Which of 12 crystals that contain nitrogen had a band gap of 4.07 eV, within 0.10 eV? To find out, we calculated the band gap of one candidate at a time, using mBJ in VASP 6.6.1. Before these calculations, the crystal structures had been relaxed with PBE. For every candidate, the mean atomic mass was known in advance. It is given in the table below.

```
candidate	structure	mean atomic mass (u)
YBe2N2Cl	P-6m2	28.40
Sc4GaInN6	Pmmn	37.37
AlIn2AsN4	I-42m	48.45
Al4GaN5	R3m	24.77
Zn2SiGeN4	Pc	35.94
Li5NCl2	P2/m	14.95
Sc2AlInN4	Pmmm	35.97
Al4GaInN6	Cm	31.38
Al2GaInN4	P1	36.82
Al5GaN6	P3m1	24.06
AlIn3N4	P3m1	53.43
Al2Ga3N5	I-4m2	33.32
```

We used a trend seen in earlier results for crystals that contain nitrogen: those with a higher mean atomic mass mostly had a smaller band gap. This guided which candidate we picked. As the first candidate we took AlIn3N4. The result was 1.17 eV. The result was below the target. We therefore picked Al4GaInN6, with a lower mean atomic mass of 31.38 u, and got 3.08 eV. The last two results defined a straight line, which met the target at a mean atomic mass of about 19.95 u. We chose Al5GaN6 (24.06 u) as the closest match and obtained 4.33 eV. From a linear estimate through the last two points, the target lay near a mean atomic mass of 25.58 u. The nearest candidate left was Al4GaN5, with 24.77 u. Its result was 4.03 eV. That was close enough, and we had found the crystal we were after.